The task is to find the biaxial strain in the (0001) plane at which MnFeCo3Ni3 (R-3m) has a volume per atom of 10.91 Å³, within 0.03 Å³, using PBEsol in GPAW. Calculations are available only at the following settings: -1.5, -0.75, 0, +0.75 and +1.5 %.

The search begins at 0 %, with a result of 10.67 Å³. It is known that stretching a crystal usually gives it more volume. As the value is too low, the search moves to +1.5 % and obtains 10.92 Å³.

The result meets the target of 10.91 Å³ within the tolerance, so no further run is needed. The search took two runs. Interpolation between the runs places exactly 10.91 Å³ at about +1.440 %.